The search covers 9 crystals of two elements. Target: a mean nearest-neighbour distance of 2.608 Å, tolerance 0.020 Å. Each candidate is calculated separately with MS-PBEl in VASP 6.6.1. For guidance, the already known mean atomic mass of the candidates is tabulated below.

```
candidate	structure	mean atomic mass (u)
WSi2	I4/mmm	80.0
AlNi	CsCl type	42.8
TiW	Cmmm	115.9
Pd3Si2	P-3m1	75.1
Mg2Si	antifluorite	25.6
BeS	zinc blende	20.5
TaW	Cmmm	182.4
CaF2	rutile	26.0
Mn2P	I4/mcm	46.9
```

For crystals of two elements, earlier results show that those with a higher mean atomic mass mostly have a larger mean nearest-neighbour distance. The next candidate is chosen on this basis.

TaW is calculated first. Its mean nearest-neighbour distance is 2.766 Å. Since the value exceeds the target, TiW is chosen next for its lower mean atomic mass of 115.9 u. Result: 2.730 Å. The last value is too high. Moving to a lower mean atomic mass, the next candidate is WSi2, with 80.0 u. It gives 2.602 Å. This is the crystal sought, and the search ends.